We wish to determine the strain along a shortest lattice vector under uniaxial stress for which HfSeS (single layer) has a band gap of 0.697 eV, allowing a tolerance of 0.010 eV. Each trial is a calculation with PBE, carried out in VASP. The crystal structures used here had previously been relaxed with LDA. Calculations are available only at the following settings: -1.6, -0.8, 0, +0.8 and +1.6 %.

At 0 %, the initial run gives 0.668 eV. This is too low. With a single run the direction is not yet known, so a second run is made at +0.8 %. It gives 0.740 eV. The settings 0 % and +0.8 % are neighbours, and their results bracket the target of 0.697 eV. Neither result, however, lies within the tolerance. The closer of the two is 0 %, with 0.668 eV. A straight line between the two results reaches the target at about +0.32 %.